For Sr2Hf7O16 (R-3), I searched for the biaxial strain in the (0001) plane that gives a mean nearest-neighbour distance of 2.1152 Å within 0.0006 Å, using MACE-MPA-0 in MACE. Only -2.25, -1.5, -0.75 and 0 % can be run, and nothing in between.

Starting at -1.5 % gives 2.1113 Å. The value so far is too low. Since stretching a crystal usually moves its atoms apart, the next setting to try is -0.75 %, which gives 2.1149 Å. This meets the target within the tolerance. Total: two runs.